Calculations with PBEsol in VASP 6.6.1 are used to identify which of 9 crystals of space group P3m1 that contain sulfur reaches an effective hole mass of 0.531 mₑ, within 0.009 mₑ. The candidates are treated one at a time. Previous calculations have established the minimum direct gap of all the candidates, which are summarised in the table below.

| candidate | minimum direct gap (eV) |
|---|---|
| CaHfS3 | 1.4 |
| CdSnPbS3 | 0.4 |
| BaHfS3 | 1.6 |
| Be2HgS3 | 1.1 |
| ZnCd7S8 | 1.1 |
| Be3CdSe2S2 | 2.2 |
| SrHfS3 | 1.6 |
| MgZn2HgS4 | 1.0 |
| CaZn2SeS2 | 1.6 |

Among crystals of space group P3m1 that contain sulfur, previous calculations indicate that a larger minimum direct gap usually goes with a larger effective hole mass. This trend informs which candidate to examine next.

The first candidate is SrHfS3, whose effective hole mass comes out as 0.629 mₑ. With the value above the target, CaHfS3 is chosen for its smaller minimum direct gap of 1.4 eV. Its result is 0.570 mₑ. The result exceeds the target, and the search turns to a smaller minimum direct gap. The choice is Be2HgS3, at 1.1 eV, which yields 0.527 mₑ. That matches the target of 0.531 mₑ, so this crystal is the one being looked for.